Matching a required minimum direct gap within a set of crystals of space group C2/m

The question considered is which of 9 crystals of space group C2/m reaches a minimum direct gap of 2.60 eV, with a tolerance of 0.10 eV. The minimum direct gap is computed candidate by candidate, with WC in FLEUR. Before the present calculations, each structure was relaxed with PBEsol.

The mean atomic mass of each candidate is already known and is listed below.

| candidate | mean atomic mass (u) |
|---|---|
| NaCu3S2 | 46.29 |
| RbCu3S2 | 56.70 |
| KCu3S2 | 48.98 |
| RbK5Cl6 | 41.14 |
| Cs2LiGaH4F2 | 38.45 |
| ScGaCu2O4 | 38.22 |
| AlInO3 | 37.96 |
| Sc3Al2N5 | 25.89 |
| Si3SnO8 | 27.58 |

For crystals of space group C2/m, earlier results indicate that mean atomic mass and minimum direct gap mostly move in opposite directions. Candidates with a higher mean atomic mass are therefore expected to have a smaller minimum direct gap.

NaCu3S2 is taken first. Its minimum direct gap comes out as 0.36 eV.

This result is too low. A crystal with a lower mean atomic mass is therefore next. This is Si3SnO8, with a mean atomic mass of 27.58 u. It gives 3.32 eV.

The value is above the target. Next comes a crystal with a higher mean atomic mass: AlInO3, at 37.96 u. Its result is 2.58 eV.

With this result the target of 2.60 eV is met within the tolerance, and this crystal is therefore the answer.